# Finding the pressure that gives ScAlO3 (C2/c) a chosen density

The aim here is a density of 4.21 g/cm³ for ScAlO3 (C2/c), to within 0.01 g/cm³, by adjusting the pressure. Each trial is a calculation with rigid-ion Morse in LAMMPS 22 Jul 2025. Only the following settings can be computed: 0, 4, 8 and 12 GPa.

The first run, at 0 GPa, gives 4.05 g/cm³. It is known that pressure raises the density. Because the result obtained so far is too low, the next run uses 8 GPa, and it yields 4.21 g/cm³. With this, the target of 4.21 g/cm³ is met within the tolerance, and no further runs are needed.